Screening crystals of space group R-3m for a prescribed Fermi velocity

Among 8 crystals of space group R-3m, we seek one with a Fermi velocity of 4.41 ×10⁵ m/s within 0.08 ×10⁵ m/s. The Fermi velocity is calculated for one candidate at a time with optB88-vdW in CP2K. Prior to these calculations, all structures had been relaxed using PBEsol. The candidates and their known mean atomic mass are listed as follows.

```
candidate  mean atomic mass (u)
AlMo3                      78.7
AuPt                      196.0
CdAu                      154.7
Nb3Al                      76.4
AgInTe2                   119.5
AlRe3                     146.4
Ta3Al                     142.5
AlW3                      144.6
```

The choice of the next candidate is informed by earlier results for crystals of space group R-3m, in which the Fermi velocity tends to be higher where the mean atomic mass is higher.

The initial candidate, AlRe3, returns a Fermi velocity of 4.79 ×10⁵ m/s.

With the result too high, Ta3Al is selected for its lower mean atomic mass (142.5 u). Its calculated value is 4.42 ×10⁵ m/s.

This crystal is therefore the one sought, and the search ends after two runs.